## The biaxial strain in the (100) plane required for a target in-plane stress in AgCNO (Cmcm)

To locate the biaxial strain in the (100) plane that brings the in-plane stress of AgCNO (Cmcm) to 0.5 GPa (tolerance 0.1 GPa), we carried out a series of r2SCAN+D3(BJ) calculations with the unnamed code. Calculations are available only at the following settings: -2, -1, +1 and +2 %.

The first run, at -1 %, gives -0.2 GPa. It is known that more stretching needs more tensile stress. As the value so far was too low, the search moved to +1 %, where the result was 0.2 GPa. The straight line through the last two points meets the target at roughly +2.5 %. We therefore ran +2 %, the nearest available setting, and obtained 0.6 GPa. The result is within the tolerance, so no further runs were required.

The following table gathers the runs described above, arranged in the order in which they were made.

```
strain (%)  in-plane stress (GPa)
-1                           -0.2
1                             0.2
2                             0.6
```